## The search for a given elastic constant C11 among crystals of space group Fm-3m

This section searches 13 crystals of space group Fm-3m for one whose elastic constant C11 equals 311.30 GPa, allowing a deviation of 10.00 GPa. Each candidate is calculated separately in UPET with PET-OMAD-S. The volume per atom of each candidate is known from earlier calculations and is listed in the following table.

| candidate | volume per atom (Å³) |
|---|---|
| K3Sb | 36.8 |
| Ba2YTaO6 | 14.9 |
| Hg3Sb | 24.0 |
| Cs2AgSbCl6 | 29.6 |
| Ba2TiNbO6 | 13.1 |
| Sr6BiPN2 | 26.3 |
| LiPd7 | 14.2 |
| Cs2SnI6 | 42.6 |
| K2TaAsO6 | 11.5 |
| NaTl2RhF6 | 15.3 |
| LiPt7 | 14.5 |
| Rb2SeBr6 | 31.9 |
| NaSbF6 | 18.8 |

Among crystals of space group Fm-3m, a larger volume per atom has generally been found to accompany a lower elastic constant C11 in earlier results. The selection of candidates is guided accordingly.

1. The first candidate is LiPd7, with an elastic constant C11 of 206.32 GPa.
2. Since the result falls short of the target, the next candidate is chosen with a smaller volume per atom. This is K2TaAsO6, with a volume per atom of 11.5 Å³, and its calculation yields 394.40 GPa.
3. Drawing a straight line through the two most recent results, the target corresponds to a volume per atom of roughly 12.7 Å³. Among the candidates left, Ba2TiNbO6, with 13.1 Å³, lies closest, and its calculation gives 312.68 GPa.

This crystal is therefore the one that was sought, and the search ends after three runs.